In search of the right biaxial strain in the (001) plane: the mean nearest-neighbour distance of NiPtGe2 (Pmc2_1)

The aim here is to find the biaxial strain in the (001) plane at which NiPtGe2 (Pmc2_1) attains a mean nearest-neighbour distance of 2.459 Å, to within 0.001 Å. The answer comes from calculations with MACE-MPA-0, run in MACE. Within this study, a crystal can be computed at 0, +1.2, +2.4 and +3.6 % only.

A first calculation at 0 % yields 2.434 Å. It is well established that stretching a crystal usually moves its atoms apart. As the current result was too low, the setting +1.2 % was the sensible next choice, and it returned 2.440 Å.

That moved in the right direction, though not sufficiently. Continuing to +2.4 % yields 2.448 Å. A straight line through the last two runs reaches the target at about +4.1 %. The nearest available setting is +3.6 %, which gives 2.459 Å. With this result inside the tolerance, the search is complete after four runs.